Matching a required band gap within crystals of three elements

I am looking for a crystal among 12 crystals of three elements whose band gap is 6.78 eV, give or take 0.20 eV. Each candidate is calculated separately with GLLB-SC in GPAW 26.7.0. Before these calculations, all structures had been relaxed with r2SCAN.

Known values of the mean atomic mass for all candidates:

<table>
<tr><th>candidate</th><th>mean atomic mass (u)</th></tr>
<tr><td>Mg3ZnS4 (Cm)</td><td>33.32</td></tr>
<tr><td>Sc2Ti2O7 (C2/m)</td><td>27.06</td></tr>
<tr><td>Ba5Se4S (Immm)</td><td>103.46</td></tr>
<tr><td>Rb2PdC2 (P-3m1)</td><td>60.28</td></tr>
<tr><td>TiSi3O8 (P3m1)</td><td>21.68</td></tr>
<tr><td>ZnCd3Te4 (Amm2)</td><td>114.13</td></tr>
<tr><td>K4Br2O (I4/mmm)</td><td>47.46</td></tr>
<tr><td>Cs2PtI6 (Fm-3m)</td><td>135.81</td></tr>
<tr><td>CsPbBr3 (cubic perovskite)</td><td>115.96</td></tr>
<tr><td>Cs2PtCl6 (Fm-3m)</td><td>74.84</td></tr>
<tr><td>MgSiN2 (Pna2_1)</td><td>20.10</td></tr>
<tr><td>HfTi3O8 (I-42m)</td><td>37.51</td></tr>
</table>

Earlier results for crystals of three elements show that those with a higher mean atomic mass mostly have a smaller band gap. This relation guides the choice among the candidates.

The first candidate is ZnCd3Te4, with a band gap of 1.29 eV. Since the result is below the target, I picked a crystal with a lower mean atomic mass: MgSiN2, at 20.10 u. It gives 6.77 eV. The result meets the target value 6.78 eV, so this is the crystal I was looking for.